The lattice parameter a of LaS (rock salt) depends on the pressure. We look for the pressure at which it equals 5.784 Å, within 0.002 Å. All runs use PBEsol in VASP 6.6.1. The calculations are limited to the settings 0, 0.5, 1 and 1.5 GPa.

We begin at 0 GPa. The result is 5.804 Å.

We have a value that is too high. It is known that pressure usually shortens the lattice parameters. That points the search toward 1 GPa. With 1 GPa we obtain 5.783 Å.

The tolerance is met. The search took two runs.